The aim here is to find the thickness of a film with (110) faces at which the work function of LuAu (CsCl type) reaches 3.57 eV, within 0.01 eV. Calculations with PBE in GPAW provide the answer. Runs are available at 5, 10, 15 and 20 Å and at no other settings.

At 20 Å, the opening run comes out at 3.61 eV. The search began at the edge of the range, where the result turned out too high. That narrowed the options to settings on one side only, and the following run, with 10 Å, gives 3.57 eV. This result is close enough to the target of 3.57 eV, and the search stops.